Screening crystals that contain magnesium for a chosen band gap

Among 12 crystals that contain magnesium, I searched for one with a band gap within 0.30 eV of 7.21 eV, calculating the candidates one at a time with G0W0@HSE06 in VASP 6.6.1. For the structures I relied on a prior relaxation with r2SCAN.

I already had the mean atomic mass for each candidate, as given below.

```
candidate      structure  mean atomic mass (u)
MgSnPbTe3           P3m1                122.17
MgSnPbSe3           P3m1                 97.85
MgTiO3               R3c                 24.03
MgAl2O4              R3m                 20.32
Mg2GeSnO6             R3                 33.59
Mg8SiGe3           Pm-3m                 36.70
Mg8Si3Ge           Pm-3m                 29.28
MgTe           NiAs type                 75.95
Mg2Al3GaO8            Cm                 23.38
Mg2Si       antifluorite                 25.56
Mg2Ge       antifluorite                 40.41
MgZrN2              P3m1                 35.89
```

I relied on a trend seen in earlier results for crystals that contain magnesium: where the mean atomic mass is higher, the band gap mostly falls.

I started with Mg8Si3Ge, which gives 0.51 eV. The result lies below the target, so the next candidate was MgAl2O4, with a lower mean atomic mass of 20.32 u. Its result is 7.91 eV. A straight line through the last two results puts the target at a mean atomic mass of about 21.17 u. Of the remaining candidates, Mg2Al3GaO8 comes nearest, at 23.38 u. It gives 7.22 eV. This is the crystal sought, with a value that matches 7.21 eV within the tolerance.